This entry determines, by PBEsol calculations in VASP, the pressure at which LaYAl2O6 (I-42m) attains a volume per atom of 10.065 Å³ within 0.030 Å³. I can only run calculations at the following settings: 0, 4, 8, 12 and 16 GPa.

At 4 GPa the result is 10.224 Å³.

I next try 8 GPa, because the current value is too high and pressure lowers the volume per atom. The run gives 10.049 Å³. This result lies close enough to 10.065 Å³, and the search ends after two runs.